# Finding a target minimum direct gap among crystals that contain tin

The goal is a crystal with a minimum direct gap of 2.2 eV. A deviation of up to 0.1 eV is accepted. There are 10 crystals that contain tin to choose from. We calculate them one by one with r2SCAN in VASP. Earlier calculations give the mean nearest-neighbour distance of each candidate. The table lists these values.

| candidate | mean nearest-neighbour distance (Å) |
|---|---|
| CsKSnH6O6 (R3) | 1.297 |
| Ge2SnO6 (C2/c) | 1.773 |
| GeSn3O8 (Cmmm) | 1.969 |
| K2Sn2Se5 (C2/c) | 2.725 |
| ZrPdSn (half-Heusler) | 2.755 |
| Sn3Pb4Se7 (R-3m) | 3.035 |
| Si3Sn3N8 (C2) | 1.798 |
| SnC3 (P-4m2) | 1.808 |
| SnO2 (I-42d) | 1.947 |
| Mg2Sn (antifluorite) | 2.923 |

Among crystals that contain tin, earlier results link a larger mean nearest-neighbour distance to a smaller minimum direct gap in most cases. This guides the search.

The first candidate is GeSn3O8. Its minimum direct gap comes out at 1.7 eV. The value falls short of the target. A smaller mean nearest-neighbour distance is called for. Ge2SnO6 has 1.773 Å and gives 3.1 eV. A straight line through the last two results puts the target at a mean nearest-neighbour distance of about 1.899 Å. Of the crystals left, SnO2 comes nearest, with 1.947 Å. It gives 2.9 eV. The search aimed at 2.2 eV. From the results and the guiding rule, the mean nearest-neighbour distance of the wanted crystal should fall between 1.947 Å and 1.969 Å. No untried candidate lies there. The value for GeSn3O8, 1.7 eV, came closest. The search therefore ended without a result.